The question addressed here is which biaxial strain in the (100) plane brings the in-plane stress of MgTi2O5 (Cmcm) to -2.6 GPa, to within 0.5 GPa, and it is answered by a series of PBEsol calculations with Quantum ESPRESSO. Only the settings -2, -1, +1 and +2 % are admissible in the runs, which means that the search proceeds over these values alone.

We begin at +1 %, where the calculation yields 2.5 GPa.

As the current result is too high and more stretching needs more tensile stress, the search continues on the side this indicates, with -1 %. That run gives -2.6 GPa. The result therefore agrees with the target of -2.6 GPa within the tolerance, and no further runs are needed.